# The minimum direct gap of ScGaB2N4 (Amm2) as a function of strain along [010] under uniaxial stress: locating a target value

For ScGaB2N4 (Amm2), we look for the strain along [010] under uniaxial stress that gives a minimum direct gap of 1.920 eV, accepting a deviation of 0.005 eV. The runs are done with Quantum ESPRESSO at the PBEsol level. For this question, only the settings -0.5, 0, +0.5 and +1 % are open to us in the runs.

The starting point is 0 %, with a result of 1.952 eV.

Too high. To learn the direction, we make a second run at +0.5 %, which yields 1.921 eV. The target is reached within the tolerance after two runs, and the search is complete.